### Dependence of the maximum zone-centre phonon frequency without LO shift of LiInO2 (I4_1/amd) on the strain along [001] under uniaxial stress

At what strain along [001] under uniaxial stress does the maximum zone-centre phonon frequency without LO shift of LiInO2 (I4_1/amd) come to 550.97 cm⁻¹, within 0.80 cm⁻¹? To find out, calculations were run with PET-OMAD-S in UPET. Calculations are available only at the settings -2, -1, 0, +1 and +2 %.

Starting at 0 %, the calculation produces 555.12 cm⁻¹. A second point is needed, as the value is too high but one run cannot show which way to go. At +1 %, the result is 558.01 cm⁻¹. A straight line through the last two runs reaches the target at about -1.4 %. The nearest available setting is -1 %, which gives 551.48 cm⁻¹. Since this value is within the tolerance of the target value, no further runs are needed.